This search determines the pressure that gives SnSe (GeS type) a volume per atom of 27.2 Å³ within 0.4 Å³. Each run is a PBE+D3(BJ) calculation in the unnamed code. Results can be obtained for -2, -1, 0, 2.1, 4.5, 9, 15, 22.5 and 30 GPa, and for no setting in between or beyond.

A first run at 9 GPa yields 22.4 Å³. The value so far is too low. Since pressure lowers the volume per atom, the next setting is 0 GPa, which gives 26.3 Å³. Fitting a straight line to the last two results puts the target near -2.1 GPa. The run is made at -2 GPa, the nearest available setting, giving 30.9 Å³. With the target bracketed by -2 GPa and 0 GPa, the next setting is -1 GPa. The result is 27.2 Å³. With this result the target of 27.2 Å³ is met within the tolerance, after four runs in total.